The aim here is to find the biaxial strain in the (001) plane that gives AlAs (zinc blende) a density of 3.75 g/cm³, within 0.01 g/cm³. All runs use SG4, in VASP. The calculations cover only the settings -1.5, -0.75, 0, +0.75 and +1.5 %.

The search starts at +0.75 %. This gives 3.69 g/cm³. The next run uses -0.75 % and gives 3.75 g/cm³. This choice follows from the last result, which was too low, and from the fact that stretching a crystal usually lowers its density. This is within the tolerance. The search ends here.